**Finding the thickness of a film with (110) faces that gives PbTe (rock salt) a chosen electron affinity**

Using PBE in GPAW 26.7.0, we vary the thickness of a film with (110) faces for PbTe (rock salt) until its electron affinity comes to 3.58 eV, within 0.02 eV. The crystal structures were relaxed beforehand with PBEsol. We can run the calculations at 4.6, 9.1, 13.7 and 18.2 Å, and at no other settings.

The search begins with a run at 13.7 Å, which gives 3.69 eV. We are above the target and cannot yet tell which way to move, so we run at 18.2 Å. The result is 3.73 eV. The result moved further from the target. Going the other way, to 9.1 Å, gives 3.59 eV. This meets the target of 3.58 eV within the tolerance, so no further runs are needed. In total the search took three runs.